Searching crystals of four elements for a given maximum zone-centre phonon frequency without LO shift

Target: a maximum zone-centre phonon frequency without LO shift of 285.57 cm⁻¹, give or take 20.00 cm⁻¹. Candidates: 11 crystals of four elements. Method: PBEsol in VASP, one crystal per run. For every candidate, the mean nearest-neighbour distance is available from earlier calculations. They are listed below.

\begin{tabular}{lr}
\hline
candidate & mean nearest-neighbour distance (Å) \\
\hline
Sc2Ga3InN6 (P-3m1) & 2.171 \\
InCuAgPd (F-43m) & 2.731 \\
Cs2NaScBr6 (Fm-3m) & 2.902 \\
CdSiTeC (R3m) & 2.110 \\
Sr2AgIO6 (Fm-3m) & 2.140 \\
HfNiRuSi2 (I-4m2) & 2.422 \\
TaNb2CN2 (P-6m2) & 2.211 \\
In4Sb2AsP (R3m) & 2.671 \\
YSc2GaN4 (Pmmm) & 2.202 \\
Cs2YCuBr6 (Fm-3m) & 2.885 \\
CoCuSiGe (Pmc2\_1) & 2.303 \\
\hline
\end{tabular}

The choice is guided by earlier results for crystals of four elements, in which a larger mean nearest-neighbour distance mostly meant a lower maximum zone-centre phonon frequency without LO shift.

We start with CoCuSiGe, which gives 384.08 cm⁻¹.

Since that is too high, we pick a crystal with a larger mean nearest-neighbour distance, namely In4Sb2AsP at 2.671 Å. It gives 294.29 cm⁻¹.

That settles it. This crystal is the one looked for.